This section describes a search: at which biaxial strain in the (0001) plane does the mean nearest-neighbour distance of Hf2TiSe3S3 (P3m1) come to 2.549 Å, within 0.002 Å? The calculations were done with PBE+D3(BJ), using GPAW. For this question the available settings are -2.4, -1.2, 0, +1.2 and +2.4 %. Intermediate values cannot be run.

The first run, at 0 %, gives 2.543 Å. The result so far is too low, and stretching a crystal usually moves its atoms apart. On that basis the search continues with +2.4 %, which returns 2.562 Å. A linear estimate from the last two runs puts the target near +0.8 %. We run at +1.2 %, the closest setting available, and get 2.552 Å. This search finds no suitable setting. The results for 0 % and +1.2 % lie on opposite sides of 2.549 Å, and neither is within the tolerance. The nearer is +1.2 %, at 2.552 Å. If the result changes linearly between them, the target corresponds to about +0.8 %.